We search for the strain along [1-100] under uniaxial stress that brings the mean nearest-neighbour distance of GaN (wurtzite) to 1.9308 Å, within 0.0010 Å, using PBEsol calculations in VASP. Calculations are available only at -2.4, -1.2, 0, +1.2 and +2.4 %.

A first run at +1.2 % gives 1.9483 Å. As the value is too high and stretching a crystal usually moves its atoms apart, the next run uses -1.2 %. The result is 1.9371 Å. A linear estimate from the last two runs gives about -2.6 %. The closest setting available is -2.4 %, which yields 1.9301 Å. The result meets the target of 1.9308 Å within tolerance, so the search stops here, after three runs.